For LaCuSeO (P4/nmm), we looked for the biaxial strain in the (001) plane at which the density was 7.124 g/cm³, give or take 0.010 g/cm³. We ran PET-OMAD-S in UPET 0.3.1 at one setting after another. We could only run calculations at -2, -1, 0, +1 and +2 %, so we limited the search to these settings.

We started at 0 % and got 7.037 g/cm³. We were too low at this stage. Since stretching a crystal usually lowers its density, we moved to −1 %, on the side that should correct this. That run gave 7.099 g/cm³. The direction was right and the step too small. A run further on, at −2 %, gave 7.129 g/cm³. This was within the tolerance, so the search stopped here.

The table below lists all the runs described above, in the order in which they were made.

| strain (%) | density (g/cm³) |
|---|---|
| 0 | 7.037 |
| −1 | 7.099 |
| −2 | 7.129 |